### The shear strain between [11-20] and [1-100] at which TaB2 (P6/mmm) reaches a given mean nearest-neighbour distance

This part of the data set asks at which shear strain between [11-20] and [1-100] the mean nearest-neighbour distance of TaB2 (P6/mmm) reaches 1.9903 Å, within 0.0010 Å. The answer comes from calculations with PBE in GPAW 26.7.0. The settings covered by the runs are 0, +1.12, +2.25 and +3.38 %. No other settings can be checked with this data.

The first run, at 0 %, gives 2.0069 Å. The search started at one end of the available settings. That first value is too high, so the remaining candidates all lie on one side, and +1.12 % comes next. Its result is 1.9985 Å.

The last two runs define a straight line that meets the target at about +2.2 %. The nearest setting available is +2.25 %, where the calculation gives 1.9901 Å. That lies close enough to the target of 1.9903 Å, so no further runs are needed.

The table below lists all of the runs described above, in the order in which they were made.

```
strain (%)  mean nearest-neighbour distance (Å)
0                                        2.0069
1.12                                     1.9985
2.25                                     1.9901
```